Matching a required refractive index across crystals that contain barium

Which of the 11 crystals that contain barium has a refractive index of 1.9, within 0.1? To answer this, candidates were calculated one after another with PBEsol in the unnamed code. The table below gives the band gap of every candidate as known from previous calculations.

| candidate | structure | band gap (eV) |
|---|---|---|
| Ba2ZrSnO6 | Fm-3m | 4.16 |
| Ba3Ti2SnO9 | Cmmm | 2.37 |
| BaSr3Te4 | Pm-3m | 1.53 |
| Ba2HfPbO6 | I4/m | 2.28 |
| Ba2TaAlO6 | Fm-3m | 3.65 |
| BaAlGaO4 | P6_3 | 3.56 |
| BaSrZn2O4 | Amm2 | 2.19 |
| Ba2LaTaO6 | C2/m | 3.60 |
| Ba4I2BrClF4 | I4mm | 4.26 |
| Ba2Ti3PbO9 | P-3m1 | 1.80 |
| BaZnSO | Cmcm | 2.14 |

Among crystals that contain barium, earlier results show that a larger band gap generally goes with a lower refractive index. This trend guided the choice of candidates. For the first candidate, Ba2TaAlO6, the calculation gave 2.2. To lower the value, a candidate with a larger band gap was selected. Ba4I2BrClF4, with 4.26 eV, gave 1.9. As the value lies within the tolerance, this is the crystal sought, found after two runs.